We look for a band gap of 4.9 eV, within 0.2 eV, among 11 crystals of space group Fm-3m. The candidates are calculated one after the other with PBEsol, run in FLEUR. A different method, r2SCAN, was used to relax the structures first. The mean atomic mass is already known for every candidate. It is listed below.

```
candidate	mean atomic mass (u)
Mg2Sc6C	36.71
Na2PtH6	27.46
HfTiPb2O6	73.68
AlRu7	91.81
Sr6BiPN2	79.37
Na3InF6	29.78
Sr6BiAsN2	83.76
YCd3	106.53
CaTiF6	25.24
Mg2FeH6	12.28
Sr6BiSbN2	88.45
```

Among crystals of space group Fm-3m, a higher mean atomic mass has mostly gone with a smaller band gap in earlier results. This helps us decide which candidate to try. We begin with YCd3. Its band gap comes out as 0.0 eV. The result falls short of the target. So we look for a lower mean atomic mass and take CaTiF6, with 25.24 u. Its result is 4.9 eV. This crystal meets the target of 4.9 eV. The search took two runs.